### Solution: picking one of the crystals of space group P3m1 that contain carbon with a set shear modulus

Problem: which of 8 crystals of space group P3m1 that contain carbon has a shear modulus of 64.34 GPa, within 6.00 GPa? The shear modulus is calculated with PBE in the unnamed plane-wave code, one candidate at a time.

From earlier calculations, the candidates have the volumes per atom shown in the table.

```
candidate  volume per atom (Å³)
GePbC2                   15.418
Si5GeC6                  10.777
MoSiC2                   11.733
Ge2Pb3C                  28.668
Si4SnC5                  11.604
In2CO                    17.057
Si4GeC5                  10.835
Si5C                     16.988
```

Among crystals of space group P3m1 that contain carbon, a larger volume per atom has mostly gone with a lower shear modulus in earlier results, so the search uses this as a guide.

First comes Si5GeC6. Its shear modulus is 177.86 GPa. Since the value is too high, the search moves to a larger volume per atom. The choice is In2CO (17.057 Å³), which gives 33.77 GPa. The straight line through the last two points meets the target at a volume per atom near 15.725 Å³. The candidate closest to this is GePbC2 (15.418 Å³): 85.74 GPa. From the last two results, a linear estimate points to a volume per atom of about 16.093 Å³. Of the remaining crystals, Si5C, at 16.988 Å³, is nearest. It gives 62.18 GPa. Here the crystal meets the target of 64.34 GPa, and no further candidates need checking.